Using PBEsol in the unnamed plane-wave code, I calculate the change in volume per atom of one candidate at a time until one of 14 yttrium-doped crystals reaches 1.38 %, within 0.10 %. I start from the distance to the site's neighbours of each candidate, known from earlier calculations:

| candidate | crystal structure | defect | mean distance to neighbours (Å) |
|---|---|---|---|
| Hf2AgSb3 | P-4m2 | Y-doped, cell of 24 atoms | 3.09 |
| LiNbO3 | R3c | Y-doped, cell of 40 atoms | 2.21 |
| CuScO2 | P6_3/mmc | Y-doped, cell of 32 atoms | 2.22 |
| NbN | WC type | Y-doped, cell of 36 atoms | 2.32 |
| SrTaNO2 | C2/m | Y-doped, cell of 40 atoms | 2.79 |
| Ba5Ga5Sn | P-6m2 | Y-doped, cell of 33 atoms | 3.41 |
| EuCd2As2 | P-3m1 | Y-doped, cell of 30 atoms | 2.99 |
| Hf4BiAsP2 | P-6m2 | Y-doped, cell of 32 atoms | 2.65 |
| ScTaO4 | P2/c | Y-doped, cell of 24 atoms | 2.23 |
| Cu2ZnSnSe4 | I-4 | Y-doped, cell of 32 atoms | 2.70 |
| La2Ti2O7 | Cmc2_1 | Y-doped, cell of 44 atoms | 2.67 |
| CaHgSO | P6_3mc | Y-doped, +1.6% biaxial strain in the (0001) plane, cell of 32 atoms | 2.20 |
| La3Ag4Sn4 | Immm | Y-doped, cell of 33 atoms | 3.22 |
| InN | wurtzite | Y-doped, cell of 48 atoms | 2.23 |

I choose the next candidate using a trend from earlier results: in yttrium-doped crystals, a larger distance to the site's neighbours mostly comes with a smaller change in volume per atom. For Y-doped CuScO2, the first crystal I calculate, the result is 2.50 %. Too high, so the next candidate should have a larger distance to the site's neighbours. I pick Y-doped Hf4BiAsP2, with 2.65 Å, which gives 1.30 %. With this crystal I have found the one with 1.38 %, after two runs in all.